# Finding the biaxial strain in the (001) plane that gives KMgF3 (cubic perovskite) a chosen mean nearest-neighbour distance

Which biaxial strain in the (001) plane gives KMgF3 (cubic perovskite) a mean nearest-neighbour distance of 2.2019 Å, within 0.0010 Å? To find out, we calculate the mean nearest-neighbour distance with PET-OMat-S in UPET 0.3.1 at several settings. Only the settings -1.6, -0.8, 0, +0.8 and +1.6 % are open to calculation, and no values in between can be tried.

At 0 %, the starting point, the result is 2.1942 Å. So far the value is too low. Physics gives a clear hint here: stretching a crystal usually moves its atoms apart. Following that hint, we move to +0.8 % and obtain 2.1976 Å. A straight line through the last two runs reaches the target at about +1.81 %. The nearest setting available is +1.6 %, which gives 2.2013 Å. The search is finished, since this value is close enough to 2.2019 Å. It took three runs.